Searching crystals of four elements for a wanted minimum direct gap

Using HSE06@PBE in GPAW, we calculate the minimum direct gap of 15 crystals of four elements one by one until we find a minimum direct gap of 4.30 eV within 0.20 eV. We did not relax the structures again, since they had already been relaxed with PBEsol. Below is the mean atomic mass of each candidate, known before the search starts.

```
candidate,mean atomic mass (u)
LiAlGeO4 (I-4),24.36
SiGeSnS6 (P2),45.75
Pb3TeSeS (P3m1),143.37
Mg3Zn2CdO6 (Cm),34.34
MgInSe2I (P2/m),84.79
Na2AlGaO4 (C2/m),25.84
Al4In2As5P (Cm),61.93
Ba2ZrSnO6 (Fm-3m),58.06
Al2GaInN4 (P4/mmm),36.82
Y2GaBN4 (P3m1),39.30
Al4SbAs2P (P-42m),51.31
Zn2Hg2SeS3 (P3m1),88.39
Li2Nb2PbO7 (I4/mmm),43.24
Na3TaNb2O9 (Cmmm),38.65
RbNaH2O2 (Pm),23.75
```

Among crystals of four elements, a higher mean atomic mass has so far mostly gone with a smaller minimum direct gap. This guides the choice of the next candidate.

Our first candidate, SiGeSnS6, gives 2.11 eV. The result is below target, so RbNaH2O2, with a lower mean atomic mass of 23.75 u, is next. It gives 4.34 eV. We have found the crystal we were looking for, after two runs.